We ask at which pressure the lattice parameter c of Al2In4As3N3 (P3m1) reaches 18.9465 Å, within 0.0100 Å, and answer this with PET-MAD-S 1.6 calculations in UPET. Runs are available at 0, 1.5, 3 and 6 GPa and at no other settings.

Our first calculation was done at 3 GPa. It yields 18.8264 Å. The value so far is too low. Since pressure usually shortens the lattice parameters, the next run moved to 1.5 GPa, which gave 18.8831 Å.

The linear estimate based on the last two runs is about −0.2 GPa. Running at 0 GPa, the nearest setting on offer, gives 18.9477 Å. This is close enough to 18.9465 Å to satisfy the tolerance, and the search stops at this point.